### Isotropic strain needed for Ir (fcc) to reach a target shortest interatomic distance

At which isotropic strain does the shortest interatomic distance of Ir (fcc) come to 2.706 Å, within 0.005 Å? LDA calculations in the unnamed plane-wave code were used to find out. Only the settings -3, -2.5, -2, -1.5, -1, -0.5, 0, +0.5, +1, +1.5, +2, +2.5 and +3 % were available for runs.

The starting point was 0 %. The result was 2.695 Å.

Because stretching the lattice lengthens the bonds, and because the value so far was too low, the search continued with +1.5 %. This run gave 2.736 Å.

A linear estimate from the last two results put the target at about +0.40 %. The run was made at +0.5 %, the closest setting, and gave 2.709 Å.

This was within the tolerance, and the search ended after three runs.